## Which share of Rh replaced by In gives CuRhO2 (R-3m) the right lattice parameter c

At which share of Rh replaced by In does CuRhO2 (R-3m) reach a lattice parameter c of 6.079 Å, within 0.008 Å? We answer that by running PBEsol calculations in VASP. We can only run it at 0, 33.3, 66.7 and 100 %, so those are the settings to pick from.

The first run, at 0 %, gives 5.921 Å. Here the first run already used the outermost setting and landed too low. With only one side left to try, we take 33.3 %, and the result is 5.971 Å.

That moved us toward the target but not all the way, so we push on to 100 %. It gives 6.077 Å. This result meets the target within the tolerance, and with three runs made, we're finished.